MoN (NiAs type), density. Want 8.84 g/cm³, within 0.01 g/cm³. Will scan biaxial strain in the (10-10) plane. SevenNet-l3i5 calculations in SevenNet. Settings are limited to 0, +0.75, +1.5 and +2.25 %. Other values cannot be run.

First calculation at 0 % gives 8.97 g/cm³.

So far the value is too high. We know that stretching a crystal usually lowers its density. That points to +0.75 %, which gives 8.90 g/cm³.

From a straight line through the last two results: about +1.39 %. Nearest setting, +1.5 %, gives 8.84 g/cm³.

The result is within the tolerance. The search is finished after three runs.